I looked for the biaxial strain in the (0001) plane that brings the mean nearest-neighbour distance of Ti5Al2C3 (R-3m) to 2.273 Å, within 0.002 Å, using PET-MAD-S 1.6 in UPET. For reference, the setup only allows runs at -1.5, 0, +1.5 and +3 %.

At -1.5 %, the first calculation comes out at 2.247 Å.

The current value is too low, and stretching a crystal usually moves its atoms apart. That makes +1.5 % the sensible next step. It gave 2.272 Å.

That's within the tolerance, so the search is done.